# Target volume per atom for Ni3Ag3Sn2 (Pm): scan of strain along [100] under uniaxial stress

Sought: the strain along [100] under uniaxial stress at which Ni3Ag3Sn2 (Pm) has a volume per atom of 15.44 Å³, within 0.01 Å³. Calculations with PBEsol in VASP. Of all settings, only -1.6, -0.8, 0, +0.8 and +1.6 % can be used for runs.

The first run, at 0 %, gives 15.39 Å³.

The result is too low, and stretching a crystal usually gives it more volume. The search therefore continues with +1.6 %, giving 15.48 Å³.

By a straight line through the last two runs, the target lies at about +0.89 %. Run at +0.8 %, the nearest available: 15.43 Å³.

That matches 15.44 Å³ within tolerance, and the search stops here, after three runs.

Runs in chronological order:

| strain (%) | volume per atom (Å³) |
|---|---|
| 0 | 15.39 |
| 1.6 | 15.48 |
| 0.8 | 15.43 |